# Finding the share of Sb replaced by Bi at which Mg3Sb2 (P-3m1) reaches the wanted density

Goal: the share of Sb replaced by Bi at which the density of Mg3Sb2 (P-3m1) reaches 5.64 g/cm³, within 0.09 g/cm³. Calculations with PBEsol in VASP answer this. At present, runs can be done only at 0, 25, 50, 75 and 100 %.

At 50 %, the first run gives 5.03 g/cm³. This falls short of the target. To learn the direction, we run at 25 % and get 4.56 g/cm³.

A straight line through the last two results meets the target at about 82 %, so we run at the nearest available setting, 75 %, and get 5.48 g/cm³. The step helped but fell short, so we go further, to 100 %, which gives 5.92 g/cm³. Neither 75 % nor 100 %, adjacent among the available settings, comes within tolerance of the target, although 5.64 g/cm³ lies between their results. The nearer one is 75 % (5.48 g/cm³). Interpolating linearly, the target would be reached at about 84 %.